Which of 10 crystals that contain cadmium has a mean nearest-neighbour distance of 2.026 Å, within 0.030 Å? We calculate the mean nearest-neighbour distance with PET-MAD-S 1.6+D3(BJ) in UPET 0.3.1, one candidate at a time. The following table gives the known mean atomic mass for every candidate.

```
candidate    structure  mean atomic mass (u)
Zn3Cd2Te4Se        R3m                 101.0
TaVCdO6             Cm                  48.9
Zn2CdS3           Imm2                  56.6
AlCd2AgSe4       I-42m                  84.4
Cd5Te4Se           I-4                 115.1
Cd2HgTe2S         Imm2                 118.8
HgCdTe2            R3m                 142.1
La2CdNiO6           R3                  54.5
MgZn2CdSe4          Pm                  72.9
CdPtCl6           R-3m                  65.0
```

Earlier results for crystals that contain cadmium show that those with a higher mean atomic mass mostly have a larger mean nearest-neighbour distance as well. We use this to guide the choice among the candidates.

First up is AlCd2AgSe4. Its mean nearest-neighbour distance is 2.482 Å. That is too high, so next we take a crystal with a lower mean atomic mass: TaVCdO6, whose mean atomic mass is 48.9 u. It gives 1.839 Å. Drawing a straight line through the last two results, we expect the target near a mean atomic mass of 59.2 u. The closest remaining candidate is Zn2CdS3, at 56.6 u, which gives 2.354 Å. A linear estimate from the last two results suggests a mean atomic mass of roughly 51.7 u. La2CdNiO6, with 54.5 u, is the nearest candidate left, and its result is 2.018 Å. With that, this crystal meets the target of 2.026 Å, and no further candidates need checking.